The goal is a lattice parameter a of 3.1433 Å, within 0.0009 Å, for TaNbC2 (R-3m). The setting to adjust is the pressure, and each run uses r2SCAN in the unnamed plane-wave code. Keep in mind that calculations are possible at 0, 1.5, 3 and 6 GPa only.

We start at 3 GPa and obtain 3.1526 Å.

So far the result is too high, and it is known that pressure usually shortens the lattice parameters. The search therefore continues with 6 GPa and obtains 3.1434 Å.

Since this is within the tolerance, no further runs are needed. In total the search took two runs.